This search aims to find which of 12 crystals of space group Cm that contain oxygen reaches a formation energy of -2.6219 eV/atom, to within 0.0600 eV/atom. The calculations use PBE+D3(BJ) in the unnamed code, one crystal after another. The following table gives the known mean atomic mass for every candidate.

```
candidate	mean atomic mass (u)
VWMo2TeO7	56
NaHf2HO5	51
WMoO4	57
VWMo2SO7	48
W4S3O5	76
VWMo2SeO7	51
VWMo2S6O2	54
W3MoS6O2	73
MgSn5O6	59
NaZr2HO5	32
W3MoS2O6	67
MgSn3O4	56
```

For crystals of space group Cm that contain oxygen, previous calculations show that those with a higher mean atomic mass usually also have a higher formation energy, and the search makes use of this trend.

The first candidate is VWMo2SO7, and its formation energy comes out at -1.7846 eV/atom.

The value lies above the target. A lower mean atomic mass is needed, and NaZr2HO5, with 32 u, gives -2.6569 eV/atom.

This result is close enough to the target of -2.6219 eV/atom, which makes this crystal the one sought.